## Electron mean free path at 300 K screening across crystals of space group P4/mmm that contain platinum

Target: an electron mean free path at 300 K of 13.57 nm, within 1.00 nm, among 8 crystals of space group P4/mmm that contain platinum. Each candidate is calculated separately with PBEsol in the unnamed plane-wave code.

For each candidate, the Fermi velocity from earlier calculations is as follows.

```
candidate	mean Fermi velocity (×10⁵ m/s)
Al2PtRu	7.75
CuPt	3.72
MgTaPt2	6.46
PdPt	3.42
TiAl2Pt	3.71
Pt3Ru	3.66
ZnPt	11.41
CdPt	10.19
```

Earlier results for crystals of space group P4/mmm that contain platinum show that those with a higher Fermi velocity mostly have a longer electron mean free path at 300 K. This guides the choice of candidates. First, CdPt is calculated, giving 32.59 nm. The result is too high. MgTaPt2, with a lower Fermi velocity of 6.46 ×10⁵ m/s, follows and gives 17.15 nm. The value is above the target. The next candidate, CuPt, has a lower Fermi velocity (3.72 ×10⁵ m/s) and gives 13.36 nm. With a deviation from 13.57 nm inside the tolerance, this crystal is the one sought.